**Tuning the minimum optical phonon frequency of Sn3N4 (P6_3/m) by biaxial strain in the (0001) plane**

At what biaxial strain in the (0001) plane does the minimum optical phonon frequency of Sn3N4 (P6_3/m) equal 61.25 cm⁻¹ to within 0.80 cm⁻¹? This is determined by PET-MAD-S 1.6 calculations in UPET 0.3.1. Calculations are available only at the following settings: 0, +1, +2 and +3 %.

At 0 % the calculation yields 41.96 cm⁻¹.

An extreme setting was used first and gave a value below the target. The search is thus confined to the settings on the opposite side, of which +2 % is taken next. It yields 59.45 cm⁻¹.

The last step moved in the right direction but not far enough, so the next run is at +3 %, further on. It gives 61.57 cm⁻¹.

With this result the target of 61.25 cm⁻¹ is reached within the tolerance, and the search stops.